Which of 8 films with (100) faces has an ionisation energy of 5.535 eV, within 0.060 eV? The ionisation energy is calculated with PBEsol in Quantum ESPRESSO, one candidate at a time.

Earlier calculations provide the following band gap for the candidates.

| candidate | crystal structure | film | band gap (eV) |
|---|---|---|---|
| Sr2LiReO6(100) | I4/m | 5.5 Å | 1.17 |
| Cd5Te4Se(100) | I-4m2 | 4.5 Å | 1.72 |
| Sr2TiSnO6(100) | I4/m | 11.2 Å | 2.73 |
| Pb3Se2S(100) | Immm | 4.3 Å | 1.58 |
| RbGeCl3(100) | P2_1/m | 21.9 Å | 3.64 |
| Pb3TeSeS(100) | I4mm | 6.5 Å | 0.43 |
| ZrBN2Cl(100) | I-4m2 | 5.9 Å | 1.83 |
| GeO2(100) | P4_12_12 | 5.0 Å | 3.56 |

For films with (100) faces, earlier results indicate that the ionisation energy is mostly higher where the band gap is larger. This serves as a guide.

The first candidate is Pb3TeSeS(100). Its ionisation energy comes out as 4.483 eV. Since the value is too low, the search moves to a larger band gap. Sr2LiReO6(100), with 1.17 eV, gives 5.106 eV. A linear estimate places the target at a band gap of about 1.68 eV. Among those not yet calculated, Cd5Te4Se(100) comes closest with 1.72 eV. It yields 5.370 eV. The last two results, taken on a straight line, point to a band gap near 2.06 eV. The next candidate is therefore ZrBN2Cl(100), at 1.83 eV, which gives 6.028 eV. No crystal was found. The band gap sought lies between 1.72 eV and 1.83 eV, according to the results obtained and the rule that directed the search. There is no untried candidate within these bounds. Of the crystals computed in four runs, Cd5Te4Se(100) came closest, with 5.370 eV.